### Locating the biaxial strain in the (001) plane that sets the minimum direct gap of Sc2SiGeO7 (Cm)

Calculations with PBEsol in VASP were used to find the biaxial strain in the (001) plane at which Sc2SiGeO7 (Cm) has a minimum direct gap of 4.723 eV, within 0.010 eV. Calculations are available only at -3, -1.5, 0, +1.5 and +3 %.

The initial run at 0 % resulted in 4.609 eV.

The value was too low, but one run cannot show the direction. We therefore ran a second calculation at +3 % and obtained 4.471 eV.

The last two runs define a straight line that meets the target at roughly -2.5 %. The nearest setting we could use was -3 %, and it gave 4.759 eV.

With the target between the results at -3 % and 0 %, the next run was placed at -1.5 %. It yielded 4.689 eV.

No available setting meets the tolerance. The results for -3 % and -1.5 %, two adjacent settings, lie on either side of 4.723 eV. The better of these is -1.5 %, giving 4.689 eV. Interpolating linearly between them, the target would be reached at about -2.2 %.

The table below lists all runs described above in the order in which they were performed.

```
strain (%)  minimum direct gap (eV)
0                             4.609
3                             4.471
-3                            4.759
-1.5                          4.689
```